### Finding the biaxial strain in the (001) plane that gives Zr3Hf2O10 (I4/mmm) a chosen minimum direct gap

Here the task is to find the biaxial strain in the (001) plane that brings the minimum direct gap of Zr3Hf2O10 (I4/mmm) to 3.893 eV, with a tolerance of 0.040 eV. The runs are done with r2SCAN in VASP 6.6.1. The geometries used here come from an earlier relaxation with PBE, which is a different method. The runs I have available cover 0, +1, +2 and +3 % and nothing in between.

At 0 % I obtain 4.002 eV.
My first run used a setting at one end of the range, and the value came out too high. That leaves settings on one side only, so I try +2 % next, which gives 3.598 eV.
A linear estimate based on the last two runs points to about +0.5 %. At +1 %, the nearest available setting, the result is 3.798 eV.
No available setting works here. The target of 3.893 eV falls between the results of the neighbours 0 % and +1 %, and neither is within the tolerance. The closest is +1 % at 3.798 eV. Interpolating linearly, I would expect the target at roughly +0.5 %.